Task: find which of 9 crystals that contain nitrogen has a mean nearest-neighbour distance of 2.30 Å, within 0.01 Å. The mean nearest-neighbour distance is calculated for one candidate at a time with PBEsol in VASP 6.6.1.

The mean atomic mass is already known for all candidates and is listed as follows.

| candidate | structure | mean atomic mass (u) |
|---|---|---|
| AlIn2PN2 | I-4m2 | 52.6 |
| Al5Ga3N8 | P3m1 | 28.5 |
| Y2Ga3InN6 | P31m | 48.8 |
| Ga4In3N7 | R3m | 51.5 |
| AlBiN2 | P4/mmm | 66.0 |
| TaV5N6 | P-62m | 43.3 |
| Sc4Al3GaN8 | Pm | 27.7 |
| ZrHf2BCN | Pm | 80.8 |
| Hf2NbCN2 | P3m1 | 81.7 |

In earlier results for crystals that contain nitrogen, mean atomic masses and mean nearest-neighbour distances mostly moved in the same direction: a higher mean atomic mass, a larger mean nearest-neighbour distance. This trend guides the selection here.

The first candidate is Y2Ga3InN6. Its mean nearest-neighbour distance comes out as 2.01 Å. The result is too low. ZrHf2BCN, with a higher mean atomic mass (80.8 u), follows and gives 2.30 Å. The search ends here with this crystal. Total: two runs.